**Tuning the mean nearest-neighbour distance of SiGe2C (P-4m2) through the biaxial strain in the (001) plane**

For SiGe2C (P-4m2), where does the mean nearest-neighbour distance hit 2.1765 Å, to within 0.0030 Å, as we vary the biaxial strain in the (001) plane? We find out with PET-OMat-S in UPET 0.3.1. Now, runs can be done at -3, -1.5, 0, +1.5 and +3 %, but not at any other setting.

The first run is at 0 %, and it comes out at 2.1631 Å. What we have so far is too low. Physics helps here: stretching a crystal usually moves its atoms apart. Following that, the next setting is +1.5 %, and it gives 2.1784 Å. So we have hit the target of 2.1765 Å within the tolerance, and it took two runs in total. Between the runs, an interpolation puts the exact value of 2.1765 Å at about +1.31 %.